Mean nearest-neighbour distance of VCoSi (half-Heusler) as a function of biaxial strain in the (001) plane

The biaxial strain in the (001) plane required for VCoSi (half-Heusler) to have a mean nearest-neighbour distance of 2.3328 Å, within a tolerance of 0.0020 Å, is found through a series of PBEsol calculations in the unnamed code. Runs can be carried out at 0, +1, +2 and +3 %, and at no other setting.

Starting at 0 %, the calculation returns 2.3220 Å.

The value obtained so far is too low. Since stretching a crystal usually moves its atoms apart, the next run uses +1 %, which gives 2.3316 Å. With the result inside the tolerance, the search is complete after two runs.